At which biaxial strain in the (0001) plane does the strain normal to the plane of TiS2 (CdI2 type) come to −0.89 %, within 0.10 %? This was determined from LDA calculations in CP2K. The available settings are limited to -2.4, -1.2, +1.2 and +2.4 %.

The first run, at +1.2 %, gives −0.55 %.

The value so far is too high. Since a crystal that is stretched in a plane usually gets thinner across it, the next run uses +2.4 %, which gives −1.09 %.

Neither +1.2 % nor +2.4 % gives a result within tolerance, although the target of −0.89 % lies between them and no setting exists in between. The nearer of the two is +2.4 %, at −1.09 %. Interpolating linearly, the target would be reached at about +2.0 %.